In this exercise we search among 16 crystals of three elements for one whose volume per atom is 18.423 Å³ within 0.600 Å³. Each candidate is calculated in turn with LDA in GPAW 26.7.0. We begin with the mean atomic mass, already known for each candidate and collected in the table.

| candidate | structure | mean atomic mass (u) |
|---|---|---|
| TaSiGe | Fdd2 | 94 |
| Al5BN6 | P3m1 | 19 |
| LuHgSn | half-Heusler | 165 |
| CaAs2O6 | P-31m | 32 |
| Na2AgI3 | P-3m1 | 89 |
| ScFeGe | P-62m | 58 |
| Al2GaP3 | P3m1 | 36 |
| NbVGa6 | C2/m | 70 |
| AlInO3 | R-3c | 38 |
| GeSiC2 | P-4m2 | 31 |
| Ti2SnC | P6_3/mmc | 57 |
| NaNbO3 | P4mm | 33 |
| Si3Ge3N8 | P-6 | 30 |
| In4AsP3 | I-42m | 78 |
| ZrPtSi | half-Heusler | 105 |
| HfSeS | P3m1 | 97 |

The search is guided by a trend seen in earlier results for crystals of three elements. In these, the ones with a higher mean atomic mass mostly have a larger volume per atom as well.

1. The first candidate is NbVGa6, and its volume per atom comes out as 14.529 Å³.
2. We are below the target and therefore move to a higher mean atomic mass. For TaSiGe, at 94 u, we find 14.846 Å³.
3. Since the result is too low, we choose ZrPtSi, whose mean atomic mass of 105 u is higher. The calculation gives 18.237 Å³.

We have therefore found the crystal we were looking for, after three runs in total.